Which biaxial strain in the (001) plane gives AlN (rock salt) a volume per atom of 8.327 Å³? We accept results within 0.020 Å³. The calculations use LAMMPS 22 Jul 2025 with MEAM. We can only run the calculation at -3.6, -2.4, -1.2 and 0 %. No other settings are available.

The first setting is −1.2 %. It gives 8.434 Å³. The last run gives a value that is too high. The next setting follows from the fact that stretching a crystal usually gives it more volume. It is −2.4 %, and it gives 8.317 Å³. It is within the tolerance. So two runs were enough to reach the target. If we interpolate between the runs, we get 8.327 Å³ exactly at about −2.30 %.